# Searching crystals that contain vanadium for a chosen density of states near the Fermi level

The task: find, among 11 crystals that contain vanadium, a crystal whose density of states near the Fermi level comes within 0.03 states/eV per atom of 0.21 states/eV per atom. VASP 6.6.1 computes one candidate after the other with PBE. Each candidate's volume per atom comes from earlier calculations and appears in the table below.

```
candidate,structure,volume per atom (Å³)
TiVWN3,P3m1,9.547
Zr2V2WMo,C2/m,17.549
VW3Si5,Imm2,13.938
LiVS2,P-3m1,15.832
Nb3VN4,R-3m,10.295
ZrVMn,Imma,15.419
ScVB4,Pmmm,8.821
VMo4,Fmmm,15.331
HfTa2NbV2C4,Pm,12.330
VInS2O2,Cmmm,15.630
CaV2C2,P4mm,15.893
```

The search draws on a trend in earlier results for crystals that contain vanadium. Those with a larger volume per atom mostly show a higher density of states near the Fermi level.

We begin with VInS2O2, which gives 0.32 states/eV per atom. To bring the value down, we try VMo4, with a volume per atom of 15.331 Å³, which is smaller. It returns 0.56 states/eV per atom. The value for VMo4 moves the wrong way. Other factors besides the volume per atom are at work, so we keep searching. Since the value lies above the target, we choose Nb3VN4 for its smaller volume per atom, 10.295 Å³. Its result is 0.62 states/eV per atom. Here the rule of thumb fails: Nb3VN4 lands further from the target, and the volume per atom proves only a rough guide. The search continues. Since the value lies above the target, we choose ScVB4 for its smaller volume per atom, 8.821 Å³. Its result is 0.20 states/eV per atom. The result meets the target of 0.21 states/eV per atom, so this crystal is the answer.